### Screening point defects in crystals that contain arsenic for a chosen change in volume per atom

A change in volume per atom of 3.56 %, within 0.10 %, is sought among 9 point defects in crystals that contain arsenic, calculating the candidates one by one with PBEsol in GPAW. Earlier calculations give the distance to the site's neighbours of each candidate, as listed in the table below.

```
candidate	crystal structure	defect	mean distance to neighbours (Å)
Ga3AgAs2Se2	P-4m2	Ca-doped, cell of 32 atoms	2.79
Al4AsP3	Pm	12.5% Ge	2.41
Ga3As2P	P3m1	Zn-doped, cell of 24 atoms	2.40
Li2Mg3As2Se	P4/mmm	16.7% Sb	2.82
Ga5BAs6	P3m1	Be-doped, cell of 48 atoms	2.20
In5As3P2	R3m	Si-doped, cell of 30 atoms	2.56
Be2SiGeAs4	I-4	S-doped, cell of 32 atoms	2.30
AlAs	zinc blende	12.5% Sn	2.63
SrCu2As2	P-3m1	16.7% S	2.40
```

In point defects in crystals that contain arsenic, as earlier results show, the change in volume per atom mostly rises with the distance to the site's neighbours, being larger where the distance to the site's neighbours is larger, and the choice follows this.

The calculation for SrCu2As2 with 16.7% S, taken first, yields -1.63 %. Since the result is too low, Ca-doped Ga3AgAs2Se2 is taken next, with its larger distance to the site's neighbours of 2.79 Å. It gives 2.64 %. This result is too low, so a crystal with a larger distance to the site's neighbours is taken next: Li2Mg3As2Se with 16.7% Sb, with a distance to the site's neighbours of 2.82 Å. It gives 3.53 %. This crystal matches the target, and the search ends here.